# Finding a crystal with a set ionisation energy among films with (110) faces

Target: an ionisation energy of 5.27 eV, within 0.08 eV. Candidates: 13 films with (110) faces. Each is calculated in turn with PBEsol in SIESTA.

For each candidate, the band gap was calculated earlier. The table below collects these values.

```
candidate      crystal structure                    film  band gap (eV)
ZnTe(110)            zinc blende                   6.4 Å          1.586
Lu2Si2O7(110)               C2/m                  10.6 Å          4.147
SiC(110)             zinc blende         7.7 Å, H-capped          1.932
Na2ClF(110)               P4/mmm                   8.0 Å          5.236
CuCl(110)            zinc blende                   7.5 Å          1.557
HgTe(110)            zinc blende                   7.0 Å          1.179
InP(110)             zinc blende                   8.3 Å          1.308
MgTe2(110)                  Pa-3                  12.4 Å          0.798
CsTlICl(110)                P4mm                  13.7 Å          2.959
LiZnP(110)                     –  8 Å, Li at the surface          1.405
Ga3Sb2As(110)             Cmc2_1                   8.3 Å          1.173
TlBr(110)              rock salt                   9.3 Å          2.730
GeSn(110)            zinc blende         8.6 Å, H-capped          0.822
```

The choice of candidates relies on earlier results for films with (110) faces. There, the ionisation energy mostly rises with the band gap. Those with a larger band gap mostly have a higher ionisation energy. HgTe(110) is calculated first. It gives 4.86 eV. The result falls short. The search moves to a larger band gap. The candidate is SiC(110), at 1.932 eV. The result is 5.12 eV. A linear estimate from the last two results gives a band gap of about 2.366 eV. The closest remaining candidate is TlBr(110), with 2.730 eV. Its result is 5.27 eV. The tolerance is met. This crystal is the result of the search.